## Searching among crystals of space group Cmcm for a given density

Among 8 crystals of space group Cmcm, one with a density of 5.25 g/cm³, within 0.30 g/cm³, is sought. Candidates are calculated one at a time with PBE in SIESTA. Each candidate comes with a known mean atomic mass, listed below.

| candidate | mean atomic mass (u) |
|---|---|
| Na3TiF8 | 22 |
| TiNi | 53 |
| LiH2ClO | 12 |
| InCd2O | 89 |
| NaLiH4Cl2O2 | 14 |
| Hg2PbP2 | 134 |
| CdIrO3 | 71 |
| CaCuSO | 38 |

Earlier results for crystals of space group Cmcm show that those with a higher mean atomic mass mostly have a higher density. This guides the choice.

For Na3TiF8, the first candidate, the density is 2.54 g/cm³. That is too low, so a crystal with a higher mean atomic mass comes next: CdIrO3, with 71 u. It gives 10.11 g/cm³. Linear estimate from the last two results: a mean atomic mass of about 40 u. Next is CaCuSO, nearest at 38 u, giving 4.03 g/cm³. A straight line through the last two results puts the target at a mean atomic mass of about 45 u. Of the crystals left, TiNi comes nearest (53 u), and it gives 6.40 g/cm³. No untried candidate has a mean atomic mass between 38 u and 53 u, the range indicated by the results and the search rule. The search therefore ends without a hit. Of the crystals tried, TiNi came closest, at 6.40 g/cm³.